The task is to find, among 10 crystals of three elements, one with a band gap of 6.289 eV within 0.200 eV. Each candidate is calculated in turn with r2SCANh in VASP 6.6.1. The crystal structures were relaxed beforehand with another method, PBEsol. The table gives the known mean atomic mass of the candidates:

| candidate | structure | mean atomic mass (u) |
|---|---|---|
| ScAlN2 | P-4m2 | 24.99 |
| Sc3AlN4 | P-43m | 27.23 |
| LiMnCl3 | R-3 | 33.65 |
| ZrTiO4 | Cmmm | 33.85 |
| Si2GeO6 | C2 | 24.98 |
| Mg5ZnS6 | Cmmm | 31.61 |
| ZnGeAs2 | I-42d | 71.96 |
| Al4As3P | Pmm2 | 45.46 |
| Si6Ge5Sn | P31m | 54.20 |
| ZrSiO4 | I4_1/amd | 30.55 |

Since earlier results for crystals of three elements mostly pair a higher mean atomic mass with a smaller band gap, this trend directs the search.

1. Starting with ZnGeAs2, the result is 1.079 eV.
2. The result lies below the target, so ZrSiO4, whose mean atomic mass is lower at 30.55 u, is tried. It gives 6.256 eV.

Match found. The search is complete after two runs.